Goal: a density of 6.81 g/cm³ (tolerance 0.02 g/cm³) for Zr2HfAl3Ni3 (Amm2), by adjusting the biaxial strain in the (001) plane. Method: PBE in VASP. In this setup, runs are possible only at 0, +1.5, +3 and +4.5 %.

The first run, at 0 %, gave 7.15 g/cm³. The value so far is too high. Since stretching a crystal usually lowers its density, I moved to +1.5 %, which gave 7.03 g/cm³. From a straight line through the last two runs I expected the target near +4.3 %. The run at +4.5 %, the nearest setting, gave 6.81 g/cm³. The result lies within the tolerance of the target, so no further runs are needed.